**Selecting from films with (110) faces by ionisation energy**

This section looks for a crystal among 11 films with (110) faces whose ionisation energy is 4.36 eV, within 0.10 eV. Candidates are calculated one after another with PBEsol in GPAW 26.7.0.

Listed below is the band gap of the candidates, as found in earlier calculations.

```
candidate      crystal structure                     film  band gap (eV)
HfSnS4(110)                 Imma                    7.7 Å           0.90
RbBr(110)              rock salt                   12.1 Å           3.76
Ge(110)                  diamond         10.0 Å, H-capped           0.67
InAlN2(110)                I-42d                    5.0 Å           0.72
CsLi2Cl3(110)               Cmcm                   14.6 Å           5.35
Cs2SiF6(110)               Fm-3m                   12.5 Å           6.56
CdTe(110)                      –  14 Å, Te at the surface           1.22
LiInSe2(110)               I-42d                    6.3 Å           1.82
BaS(110)               rock salt                    6.8 Å           1.13
GaAgTe2(110)               I-42d                    4.4 Å           1.82
CsKSe(110)          half-Heusler                   11.3 Å           1.71
```

Guided by earlier results for films with (110) faces, the search assumes that a larger band gap mostly means a higher ionisation energy.

1. The search begins with InAlN2(110), which gives 5.10 eV.
2. The result exceeds the target. Moving to a smaller band gap, the next candidate is Ge(110) (0.67 eV), which gives 4.34 eV.

This is the crystal that was looked for, so the search ends here.